Using revTPSS in VASP, the maximum gap near the Fermi level is calculated candidate by candidate until one of the 8 point defects in crystals that contain selenium comes within 0.040 eV of 1.518 eV.

Listed below is the distance to the site's neighbours of the candidates, as found in earlier calculations.

| candidate | crystal structure | defect | mean distance to neighbours (Å) |
|---|---|---|---|
| Mo2SeS3 | – | 16.7% P, sheet | 2.4196 |
| Zn2SeS | R3m | Bi-doped, cell of 28 atoms | 2.8317 |
| HfSe2 | – | 12.5% Br, sheet | 2.7862 |
| Pb3SeS2 | P-3m1 | 8.33% Sb | 2.8866 |
| Cd3HgSe2S2 | P3m1 | Ga-doped, cell of 32 atoms | 2.4874 |
| SnPbTeSe | R3m | 14.3% Cl | 3.1823 |
| GeSnBi4Se8 | – | 25% Pb, sheet | 3.0667 |
| Sn3Se4S2 | – | Bi-doped, sheet, cell of 27 atoms | 2.7890 |

Among point defects in crystals that contain selenium, a larger distance to the site's neighbours has mostly gone with a smaller maximum gap near the Fermi level in earlier results, and the search uses this as a guide.

1. First in line is Bi-doped Zn2SeS, with a maximum gap near the Fermi level of 1.346 eV.
2. Since the value is below the target, a candidate with a smaller distance to the site's neighbours is chosen: HfSe2 with 12.5% Br, at 2.7862 Å. Its result is 0.531 eV.
3. The result for HfSe2 with 12.5% Br moved away from the target, against the rule of thumb, so distance to the site's neighbours is not all that counts. The search goes on. With the result too low, Mo2SeS3 with 16.7% P follows, having a smaller distance to the site's neighbours of 2.4196 Å. It gives 1.499 eV.

This is the crystal that was looked for, so the search ends here.